# Selecting a crystal from crystals that contain copper by its density

This search looks among 11 crystals that contain copper for one whose density equals 2.04 g/cm³, within 0.40 g/cm³. Candidates are calculated one after the other with PBE in VASP. The search is guided by the mean atomic mass, which is known for each candidate and listed here.

| candidate | structure | mean atomic mass (u) |
|---|---|---|
| Cu2Pt | cubic Laves | 107.4 |
| CuH5 | F-43m | 11.4 |
| Ni5Cu | P-6m2 | 59.5 |
| TlCuI3 | cubic perovskite | 129.7 |
| Cu2ZnSnS4 | I-4 | 54.9 |
| Ta3Cu | I4/mmm | 151.6 |
| ZnCuH3 | cubic perovskite | 26.4 |
| Ni3Cu | P-6m2 | 59.9 |
| Cu3AgPd4Pt2Ir2 | Cm | 124.9 |
| CuAu | rock salt | 130.3 |
| CuH4 | Cmmm | 13.5 |

Previous results for crystals that contain copper point to a common trend, in which candidates with a higher mean atomic mass mostly have a higher density. This trend is used to pick the next candidate. The first crystal to be calculated is TlCuI3, and the result is 6.31 g/cm³. The last result exceeds the target, so Ni3Cu is calculated next, with a lower mean atomic mass of 59.9 u. It gives 8.92 g/cm³. With Ni3Cu, the result moved away from the target instead of toward it. The mean atomic mass is a useful guide but not a complete one, and the search continues. To bring the value down, the next candidate should have a lower mean atomic mass. The choice is CuH4, at 13.5 u, which gives 1.90 g/cm³. With this result inside the tolerance, the crystal is identified, and the workflow stops after three runs.